# Search among films with (010) faces for a target ionisation energy

This search looks among 13 films with (010) faces for an ionisation energy of 7.1 eV, within 0.1 eV, calculating one candidate at a time with PBEsol in CP2K. For the candidates, earlier calculations provide the band gap listed here.

```json
[
  {"candidate": "AlHO2(010)", "crystal structure": "Pnma", "film": "5.7 Å", "band gap (eV)": 4.4},
  {"candidate": "ScGaN2(010)", "crystal structure": "Pmc2_1", "film": "11.8 Å", "band gap (eV)": 1.7},
  {"candidate": "ZnCdO2(010)", "crystal structure": "Pmc2_1", "film": "12.0 Å", "band gap (eV)": 0.4},
  {"candidate": "CdPbO2(010)", "crystal structure": "P2_1/m", "film": "6.0 Å", "band gap (eV)": 1.9},
  {"candidate": "CsPbI3(010)", "crystal structure": "Pnma", "film": "9.5 Å", "band gap (eV)": 2.7},
  {"candidate": "Ga2In2SbAs3(010)", "crystal structure": "Cm", "film": "10.6 Å", "band gap (eV)": 0.6},
  {"candidate": "AlIn2As2P(010)", "crystal structure": "Imm2", "film": "12.5 Å", "band gap (eV)": 1.0},
  {"candidate": "ZrHfO4(010)", "crystal structure": "Pc", "film": "10.1 Å", "band gap (eV)": 3.5},
  {"candidate": "NbGaO4(010)", "crystal structure": "P2/c", "film": "16.7 Å", "band gap (eV)": 2.8},
  {"candidate": "HfWN2O2(010)", "crystal structure": "Pc", "film": "5.0 Å", "band gap (eV)": 2.4},
  {"candidate": "In6SbAs5(010)", "crystal structure": "Cm", "film": "6.5 Å", "band gap (eV)": 0.2},
  {"candidate": "Ge2SiN4(010)", "crystal structure": "P2_1/m", "film": "4.5 Å", "band gap (eV)": 0.5},
  {"candidate": "ZnGeN2(010)", "crystal structure": "Pna2_1", "film": "9.6 Å", "band gap (eV)": 1.7}
]
```

In earlier results for films with (010) faces, crystals with a larger band gap mostly show a higher ionisation energy, and the candidates are chosen accordingly.

1. The first candidate is ZnGeN2(010), with an ionisation energy of 6.1 eV.
2. CsPbI3(010) follows, as its band gap of 2.7 eV is larger and the last result was too low. The result is 5.6 eV.
3. CsPbI3(010) moved the result away from the target. Band gap is evidently not the only factor, and the search continues. Since the result is too low, AlHO2(010) is chosen for its larger band gap (4.4 eV). It gives 7.2 eV.

That value lies within the tolerance, and the search among crystals ends here after three runs.